At which strain along [001] under uniaxial stress does SiGe (zinc blende) reach a band gap of 0.48 eV, within 0.01 eV? This is answered with WC calculations in Elk 10.4.9. Structure relaxation had been done separately with HSE06. Only the settings 0, +1.2, +2.4 and +3.6 % are available for calculation.

The search starts at +2.4 %, which gives 0.33 eV.

The value is too low. The direction is not yet known, so a further run is made at 0 %. It yields 0.48 eV. The target is met within the tolerance. The search ends with this run.